# A crystal with the wanted band gap among crystals of four elements

Which of these 11 crystals of four elements has a band gap of 1.692 eV, within 0.070 eV? I calculated the band gap one candidate at a time with LDA in FLEUR. These runs start from structures that PBEsol had already relaxed.

The candidates, with their mean atomic mass, which is known already:

```
candidate,mean atomic mass (u)
Cs2TaNbO6 (P4/mmm),64
HfCoNiSi2 (I-4m2),70
Ni2PdRuGe4 (Pm),77
SrCuBiS3 (Cmcm),76
LaInRh2Pb (I4mm),133
NaTiCuN2 (P-4m2),32
Y2ZnPdSn4 (P4/mmm),103
Mg3HgTe3S (P3m1),86
Ca2AlSbO6 (Fm-3m),32
Mg2Zn2SeS3 (P3m1),44
CsVMo2O8 (P-3m1),42
```

The choice leans on earlier results for crystals of four elements, where a higher mean atomic mass has mostly meant a smaller band gap. I started with Ca2AlSbO6, which gives a band gap of 2.651 eV. That's too high, so next is a crystal with a higher mean atomic mass: Cs2TaNbO6, at 64 u. It gives 1.317 eV. A linear estimate from the two most recent results suggests a mean atomic mass of approximately 55 u. The nearest remaining candidate is Mg2Zn2SeS3, with 44 u, which yields 1.689 eV. That is the one. Finished after three runs.